A target band gap among crystals that contain selenium

Among 15 crystals that contain selenium, we look for a band gap of 3.55 eV within 0.10 eV, computing each candidate with PBE0@PBE in GPAW. The structures come from a prior relaxation with PBEsol. Each candidate comes with a known mean atomic mass, as listed here:

\begin{tabular}{lrr}
\hline
candidate & structure & mean atomic mass (u) \\
\hline
NaSbTeSe & P2/m & 87.8 \\
MgPb2Se2S & Immm & 104.8 \\
GaTlTeSe & P4\_2/mcm & 120.2 \\
MgZnSe2 & P-4m2 & 61.9 \\
Cd6TeSe2S3 & Cm & 88.0 \\
Be2SeS & P-4m2 & 32.3 \\
Na2Se & antifluorite & 41.7 \\
Zn3SeS2 & R3 & 56.5 \\
Cd4Se3S & Pm & 89.8 \\
Mg2SeS & P-4m2 & 39.9 \\
In2CdSe4 & Aem2 & 94.0 \\
GeSnSe2 & Cmc2\_1 & 87.3 \\
Cd2HgSeS2 & I-4m2 & 94.8 \\
Cd2TeSe & P-4m2 & 107.8 \\
Zn6Te3SeS2 & P-4m2 & 76.5 \\
\hline
\end{tabular}

Among crystals that contain selenium, a higher mean atomic mass has mostly gone together with a smaller band gap in earlier results, and the search makes use of this. We start with Cd2HgSeS2. The calculation gives 1.83 eV. Since the result is too low, we go to a lower mean atomic mass: Zn3SeS2, at 56.5 u, gives 3.68 eV. The last two results define a line that meets the target at a mean atomic mass of roughly 59.2 u. We choose MgZnSe2, with 61.9 u, and get 3.53 eV. This crystal is the one the search looks for, and the search ends after three runs.